Locating a desired effective electron mass among crystals of three elements

This section looks among 9 crystals of three elements for one whose effective electron mass lies within 0.010 mₑ of 0.136 mₑ. Each candidate was calculated in turn with LDA in CP2K 2026.2.

I list below the minimum direct gap of the candidates, as known from earlier calculations.

| candidate | structure | minimum direct gap (eV) |
|---|---|---|
| AlGa6Sb7 | Imm2 | 0.311 |
| Al2GaN3 | Immm | 2.730 |
| ZnSnO2 | I4mm | 1.330 |
| Al2BP3 | P3m1 | 1.352 |
| Zn5Se2S3 | Cm | 1.457 |
| NaNO3 | R-3c | 3.322 |
| As2Te2S | R-3m | 0.589 |
| ZnSn3O4 | Amm2 | 1.993 |
| GaAl3As4 | P-43m | 1.258 |

Earlier results for crystals of three elements show that those with a larger minimum direct gap mostly have a larger effective electron mass, and I used this to guide the choice. I began with Al2BP3, which gave 0.331 mₑ. To bring the value down, I chose GaAl3As4, whose minimum direct gap is smaller at 1.258 eV. Its result was 0.140 mₑ. Its value matches the target of 0.136 mₑ within the tolerance, so this is the crystal I was looking for.